The question is at which biaxial strain in the (001) plane the volume per atom of W2Se3S (P2/m) reaches 18.380 Å³, within 0.050 Å³. We answer it with GFN1-xTB calculations in tblite 0.8.0. We can only run the calculation at a fixed set of settings, namely -1, 0, +1 and +2 %.

Our first setting is +2 %, and it gives 18.979 Å³. The value so far is too high. We know that stretching a crystal usually gives it more volume, so the next setting should lie on the side that corrects this. That points to +1 %, which gives 18.667 Å³. If we draw a straight line through the last two runs, it reaches the target at about +0.1 %. The nearest setting we can use is 0 %, and that gives 18.355 Å³. So the result falls within the tolerance, and the search is finished after three runs.